## Finding the compressive stress along z that gives Mg2Ge (antifluorite) the wanted volume per atom

Our question is this: which compressive stress along z brings the volume per atom of Mg2Ge (antifluorite) to 21.63 Å³, to within 0.04 Å³? To find out, we run calculations with r2SCAN in the unnamed plane-wave code. For this question, the runs are limited to -5, -3, -1 and 0 GPa. Other settings cannot be computed here.

The first run, at 0 GPa, gives 21.51 Å³.

Here is what we know so far: the first run used the end of the range, and its value is too low. The remaining settings all lie on one side of it. Trying −3 GPa next, we get 21.92 Å³.

Following a straight line through the last two runs, the target should be at about −0.9 GPa. So we try −1 GPa, the nearest available setting, and get 21.64 Å³.

Good, that lies within the tolerance of the target value. The search ends here.

Below you will find all of the runs above, listed in the order in which they were done.

```
stress (GPa)	volume per atom (Å³)
0	21.51
-3	21.92
-1	21.64
```